**Search over biaxial strain in the (010) plane for a target strain normal to the plane of ZrSi2Ge2SnN8 (Pm)**

The aim is a strain normal to the plane of 0.652 % for ZrSi2Ge2SnN8 (Pm), within 0.100 %, and the biaxial strain in the (010) plane needed for it is determined by calculation (PET-OMAD-S, UPET). The runs are limited to -3, -1.5, +1.5 and +3 %, and no other settings can be calculated.

A first run was made at -3 %, giving 1.254 %. The value obtained so far is too high. Since a crystal that is stretched in a plane usually gets thinner across it, the next run is made with +1.5 %, which gives -0.625 %. Drawing a straight line through the last two results gives about -1.6 % for the target. At -1.5 %, the nearest setting available, 0.588 % was found. The result lies within the tolerance of the target, and no further runs are made. In total, three runs were required.